We want the density of GaFe2O4 (Imma) at 5.716 g/cm³, within 0.005 g/cm³. Calculations with PBEsol in VASP tell us which biaxial strain in the (100) plane achieves this. Runs are available at -1, -0.5, 0, +0.5 and +1 % and at no other setting, so the answer must be one of these.

We begin at +1 %, which gives 5.617 g/cm³. So far the result is too low. We know that stretching a crystal usually lowers its density. This points us to +0.5 %, and the run there gives 5.642 g/cm³. If we draw a straight line through the last two results, it hits the target near -0.98 %. At -1 %, the nearest setting, we obtain 5.715 g/cm³. We are now within the tolerance, so no further run is needed. The search takes three runs in total.